Finding the biaxial strain in the (001) plane that gives Zr2HfTiO8 (P-42m) a desired strain normal to the plane

The aim here is to find the biaxial strain in the (001) plane at which Zr2HfTiO8 (P-42m) has a strain normal to the plane of -0.5 % to within 0.1 %. We address this with PET-OMat-S+D3(BJ) in UPET 0.3.1. Runs are available at -1.5, -0.75, +0.75 and +1.5 % and at no other settings.

A first run at +1.5 % returns -1.1 %. The value so far is too low. Since a crystal that is stretched in a plane usually gets thinner across it, the next run moved to -0.75 %, which gave 0.6 %. Following a straight line through the two most recent runs, we expect the target around +0.71 %. At +0.75 %, the nearest available setting, we obtain -0.6 %. That result lies within the tolerance, and no further runs were needed. The search took three runs in total.